I searched for the biaxial strain in the (0001) plane that gives Si3SnC4 (P3m1) a density of 4.39 g/cm³, accepting a deviation of 0.01 g/cm³. All runs used GFN1-xTB with tblite. The available settings are limited to 0, +0.75, +1.5 and +2.25 %, so the answer has to be taken from among these.

At 0 %, the calculation gives 4.43 g/cm³. At this point the result is too high. It is known that stretching a crystal usually lowers its density, so the search moves to +1.5 %. This gives 4.33 g/cm³.

Drawing a straight line through the two most recent points puts the target near +0.60 %, so the next run is at +0.75 %, the closest setting available, and it yields 4.38 g/cm³. This lies within the tolerance, so the search ends here.